# Tuning the mean nearest-neighbour distance of GaIn3P4 (Cm) by strain along [001] under uniaxial stress

This entry tracks a search for the strain along [001] under uniaxial stress that brings the mean nearest-neighbour distance of GaIn3P4 (Cm) to 2.4656 Å, within 0.0004 Å, using PET-MAD-S 1.6 calculations in UPET. Calculations are available only at the following settings: -1, -0.5, 0, +0.5 and +1 %.

The first run, at 0 %, gives 2.4615 Å.

The value so far is too low. Since stretching a crystal usually moves its atoms apart, the next setting to try is +1 %, which gives 2.4654 Å.

That is close enough to the target of 2.4656 Å, and the search ends.